The question is which of these 10 crystals that contain zinc has an effective hole mass of 0.7 mₑ, within 0.1 mₑ. The effective hole mass is calculated with PBEsol+U in VASP 6.6.1, one candidate at a time. These runs start from structures that had already been relaxed with PBE.

The band gap of each candidate is already known from earlier calculations:

```
candidate           band gap (eV)
Mg2Zn3Te3Se2 (R3m)           0.73
Ca2Zn3Te3Se2 (R3m)           0.62
Zn2CdO3 (Cmc2_1)             0.46
Zn5CdSeS5 (P3m1)             1.29
Zn3Be2Te3Se2 (R3m)           0.89
MgZn2O3 (Cmc2_1)             1.89
MgZn2Cd3O6 (Cm)              0.42
Zn3Cd4Te6Se (R3m)            0.42
MgZnF4 (P-42_1m)             5.23
MgZn4CdO6 (Cm)               0.92
```

In earlier results for crystals that contain zinc, the band gap and the effective hole mass mostly rise together. A larger band gap therefore points to a larger effective hole mass, and that guides the choice.

I started with Ca2Zn3Te3Se2 and got an effective hole mass of 0.5 mₑ. Since the value falls short, a candidate with a larger band gap comes next. That is MgZn4CdO6 (0.92 eV), which gives 0.7 mₑ. The value is acceptably close to 0.7 mₑ, which makes this crystal the answer.